# Screening point defects in crystals that contain sulfur by change in volume per atom

The task: find one of 9 point defects in crystals that contain sulfur whose change in volume per atom is -2.60 %, within 0.09 %. We calculate candidates one by one with PET-OMat-S in UPET.

The table below shows the distance to the site's neighbours for each candidate, taken from earlier calculations.

```
candidate    crystal structure                                                              defect  mean distance to neighbours (Å)
AgGaS2                   I-42d                                                            12.5% Pt                            2.409
ZnCdHgS3                  P3m1  Mn-doped, +2% biaxial strain in the (0001) plane, cell of 24 atoms                            2.486
CuBS2                    I-42d                                                            6.25% Zn                            2.327
Li4SeS                    R-3m                                           P-doped, cell of 24 atoms                            2.527
ZnCd5Se5S                   Pm                                                              10% Al                            2.463
Zn2Cd4Se3S3               P3m1                                          As-doped, cell of 36 atoms                            2.510
Ti5S8                     C2/m                                           N-doped, cell of 26 atoms                            2.064
TaAgS3                    Cmcm                                                             8.33% P                            2.472
Hg6TeSe2S3                P3m1                                                             8.33% P                            2.485
```

Among point defects in crystals that contain sulfur, a larger distance to the site's neighbours mostly goes with a larger change in volume per atom, as earlier results show. This guides our next pick.

The search begins with As-doped Zn2Cd4Se3S3, at a change in volume per atom of 0.84 %. Too high. N-doped Ti5S8 has a smaller distance to the site's neighbours, 2.064 Å. Its result is -2.59 %. This is within the tolerance of the target, and the search stops after two runs.